Selecting from crystals of space group P6_3mc that contain carbon by elastic constant C44

Among 12 crystals of space group P6_3mc that contain carbon, we look for one whose elastic constant C44 is 56 GPa, allowing 3 GPa. Each candidate's elastic constant C44 is calculated in turn using PET-OMat-S in UPET 0.3.1.

From earlier calculations, the formation energy of each candidate is already known, and the values are listed below.

| candidate | formation energy (eV/atom) |
|---|---|
| SnC | 0.7443 |
| TaAlC2 | -0.0275 |
| CrAlMoC | -0.2008 |
| TiGeC2 | 0.1991 |
| NbAlC2 | 0.0751 |
| TaCrAlC | -0.3246 |
| TiAlWC | -0.5006 |
| TaNbCN | -0.8210 |
| TaAlMoC | -0.3779 |
| RuBC | 0.2592 |
| ScAuC | 0.0763 |
| TiRuWC | -0.3491 |

To decide which candidate to try, we rely on earlier results for crystals of space group P6_3mc that contain carbon, in which those with a higher formation energy mostly have a lower elastic constant C44.

1. The search starts with TiAlWC, for which the result is 126 GPa.
2. Since the result is above the target, we turn to a crystal with a higher formation energy, namely TiGeC2 (0.1991 eV/atom). It gives 43 GPa.
3. A linear estimate based on the last two results gives a formation energy of about 0.0895 eV/atom, and ScAuC, with 0.0763 eV/atom, is closest among the remaining candidates. Its result is 55 GPa.

This is the crystal we were looking for, so the search ends here after three runs.